Question: at what biaxial strain in the (10-10) plane is the effective hole mass of SiC (wurtzite) equal to 0.742 mₑ, within 0.004 mₑ? Method: PBEsol calculations with VASP. The choice is limited to -0.8, 0, +0.8 and +1.6 %, the only settings at which runs can be made.

At +0.8 %, the first result is 0.680 mₑ. Too low. To learn which way to move, we run a second time at −0.8 % and get 0.744 mₑ. The result is within the tolerance, so no more runs are needed. The search took two runs. For exactly 0.742 mₑ, interpolation between the runs gives about −0.750 %.